We seek, among 11 crystals that contain copper, one with a maximum zone-centre phonon frequency without LO shift of 230.4 cm⁻¹ (tolerance 10.0 cm⁻¹). Candidates are calculated one by one with PET-OMat-S in UPET 0.3.1. The following table lists the mean nearest-neighbour distance for each candidate, taken from earlier calculations.

```
candidate   structure  mean nearest-neighbour distance (Å)
NiCuSn8          C222                                2.751
CoCu2PbSe4      I-42m                                2.419
Co3Cu5Ru2       P-6m2                                2.537
Cu2NCl           P3m1                                2.007
MnCuPt           P3m1                                2.611
BaGaCuH6        F-43m                                1.969
TiCu          WC type                                2.708
TiCoCuAg         P4mm                                2.564
In2Cu3Ag3        Pmm2                                2.780
Ta2Cu          P4/mmm                                2.601
CaCuAs       P6_3/mmc                                2.656
```

Among crystals that contain copper, a larger mean nearest-neighbour distance has mostly gone with a lower maximum zone-centre phonon frequency without LO shift in earlier results, and we use this to choose. Candidate 1 is Cu2NCl, with a maximum zone-centre phonon frequency without LO shift of 543.1 cm⁻¹. Above target, so the next candidate has a larger mean nearest-neighbour distance. This is CoCu2PbSe4, at 2.419 Å, giving 245.7 cm⁻¹. From the last two results, a straight line places the target at about 2.440 Å in mean nearest-neighbour distance. We take Co3Cu5Ru2 (2.537 Å) and obtain 274.7 cm⁻¹. Co3Cu5Ru2 does not follow the rule of thumb: its result lies further from the target. Other factors besides the mean nearest-neighbour distance matter, and we continue. Since the value exceeds the target, we choose a larger mean nearest-neighbour distance: TiCoCuAg (2.564 Å), which gives 250.4 cm⁻¹. Since the value exceeds the target, we choose a larger mean nearest-neighbour distance: Ta2Cu (2.601 Å), which gives 235.8 cm⁻¹. We have found the crystal matching 230.4 cm⁻¹, after five runs.